For HfTi3O8 (Pm), the biaxial strain in the (001) plane is varied until the strain normal to the plane comes to 1.884 % within 0.200 %. Method: PBEsol, program: VASP 6.6.1. The available settings are limited to -2, -1, +1 and +2 %.

Starting at -1 %, a value of 1.243 % is found. Result so far: too low. It is known that a crystal that is stretched in a plane usually gets thinner across it. Accordingly, -2 % was run next and gave 2.448 %. No available setting reaches 1.884 % within the tolerance. The target falls between the results at -2 % and -1 %, two neighbouring settings. Of these, -2 % is closer, with 2.448 %. A linear estimate between the two results places the target at about -1.5 %.